One candidate at a time, the maximum zone-centre phonon frequency without LO shift of 8 crystals with the wurtzite structure is calculated with PBE+D3 in CP2K until one comes to 356.61 cm⁻¹, within 10.00 cm⁻¹.

For all candidates, the mean atomic mass is known beforehand:

| candidate | mean atomic mass (u) |
|---|---|
| LiCl | 21 |
| AlSb | 74 |
| InAs | 95 |
| InN | 64 |
| GaSb | 96 |
| InSb | 118 |
| LiF | 13 |
| CdS | 72 |

Trend from earlier results, limited to crystals with the wurtzite structure: higher mean atomic mass, mostly lower maximum zone-centre phonon frequency without LO shift. Candidates are picked accordingly. Run 1 is InN. Its maximum zone-centre phonon frequency without LO shift is 551.89 cm⁻¹. To bring the value down, InSb is taken next, with a higher mean atomic mass of 118 u. It gives 173.93 cm⁻¹. A linear estimate from the last two results gives a mean atomic mass of about 92 u. The closest remaining candidate is InAs (95 u), which yields 208.39 cm⁻¹. Too low. The next choice is CdS, whose mean atomic mass is lower at 72 u. It yields 291.39 cm⁻¹. Outcome: none. Interval for the mean atomic mass, from the results and the search rule: 64 u to 72 u. Untried candidates in that interval: none. Closest result: CdS, 291.39 cm⁻¹.